For 13 crystals that contain zinc I look for a band gap of 1.335 eV, allowing 0.100 eV. The band gap is calculated in GPAW 26.7.0 with HSE06@PBE, one candidate after another. Before these calculations I relaxed the crystal structures with a different method, PBE.

For every candidate I already have the mean atomic mass, as the following table shows.

| candidate | mean atomic mass (u) |
|---|---|
| ZnGa2S4 (Ama2) | 47.6 |
| Zn6Te4SeS (C222) | 84.5 |
| Zn4Hg4SeS7 (P3m1) | 85.5 |
| Zn3Cd5Te8 (Cm) | 111.2 |
| Zn2CdHgTe4 (Cm) | 119.3 |
| MgZn5Pb2Te8 (P3m1) | 111.7 |
| ZnGeO3 (C2/c) | 37.2 |
| MgZn2Br6 (P-3m1) | 70.5 |
| ZnIn2O4 (spinel) | 51.3 |
| K4ZnP2 (R-3m) | 40.5 |
| MgZnCd2Te4 (Ama2) | 103.1 |
| MgZnCd2Se4 (I-4) | 78.8 |
| Ba2ZnB6O12 (R-3) | 28.4 |

I choose candidates with the help of earlier results for crystals that contain zinc: in these, the mean atomic mass and the band gap mostly move in opposite directions, so a higher mean atomic mass points to a smaller band gap. The first candidate is MgZn2Br6, and its band gap comes out as 3.609 eV. That is too high, so I turn to a crystal with a higher mean atomic mass: Zn2CdHgTe4, whose mean atomic mass is 119.3 u. It gives 1.049 eV. A linear estimate from the last two results places the target near a mean atomic mass of 113.8 u. The closest remaining candidate is MgZn5Pb2Te8 (111.7 u). It gives 1.413 eV. The search is complete after three runs, since this is the crystal sought.